## A target formation energy among crystals of two elements

The aim is to find, among 13 crystals of two elements, one with a formation energy of −2.7167 eV/atom (tolerance 0.1000 eV/atom). Each candidate is calculated in turn with MACE-MPA-0+D3(BJ) in MACE 0.3.16.

Listed below is the mean atomic mass of each candidate, already known:

| candidate | structure | mean atomic mass (u) |
|---|---|---|
| ScN | P6_3/mmc | 29.48 |
| GeN2 | Pa-3 | 33.55 |
| ZnSe | wurtzite | 72.18 |
| AgCl | P6_3/mmc | 71.66 |
| LiI | wurtzite | 66.92 |
| TiO2 | Pbcn | 26.62 |
| Nb2O5 | P2_1/m | 37.97 |
| Y2O3 | P6/mmm | 45.16 |
| HfSe2 | Pca2_1 | 112.14 |
| MoS2 | R3m | 53.36 |
| CdSb | Pbca | 117.09 |
| CdS | wurtzite | 72.23 |
| SiO2 | Imma | 20.03 |

The choice is guided by earlier results for crystals of two elements: where the mean atomic mass is higher, the formation energy is mostly higher.

We start with CdS, which gives −0.6845 eV/atom. Too high. Next is SiO2, with the lower mean atomic mass of 20.03 u, giving −2.9606 eV/atom. From a straight line through the last two points, the mean atomic mass should be near 25.62 u. We choose TiO2, with 26.62 u, and obtain −3.2123 eV/atom. TiO2 took the value further from the target despite its mean atomic mass, so the rule of thumb has limits here. We continue. Since the value is too low, we pick Nb2O5 with its higher mean atomic mass (37.97 u) and obtain −2.6557 eV/atom. This lies close enough to the target of −2.7167 eV/atom, which makes this crystal the answer.